## A beginner's guide to choosing among crystals that contain silicon by formation energy

Here we search 9 crystals that contain silicon for one with a formation energy of -0.48 eV/atom, with a tolerance of 0.10 eV/atom. Each step is a PBE+U calculation in VASP 6.6.1 for a single candidate. Earlier calculations give the volume per atom for every candidate, as shown in the following table.

| candidate | structure | volume per atom (Å³) |
|---|---|---|
| Gd3Ni4Si4 | Immm | 16.43 |
| Sr3MnSi2O8 | C2/c | 13.68 |
| SrEuSiS4 | P2_1/m | 24.83 |
| Ba2Eu3Si7 | P-62m | 25.92 |
| Gd3Si2BrO8 | Ima2 | 14.61 |
| NaVSi2O6 | C2/c | 11.19 |
| MnNiSiO4 | Pnma | 11.13 |
| Li8Nd5Eu2Si10 | Cmmm | 20.26 |
| La2FeSiO6 | P-1 | 11.69 |

Among crystals that contain silicon, earlier results show that the formation energy is mostly higher when the volume per atom is larger. This guides our choice of candidate. To begin, we take Gd3Ni4Si4, which gives -0.71 eV/atom. The result is below the target. Following the rule of thumb, we move to a larger volume per atom and choose Li8Nd5Eu2Si10 (20.26 Å³), which gives -0.52 eV/atom. This lies within the tolerance, so the search ends with this crystal.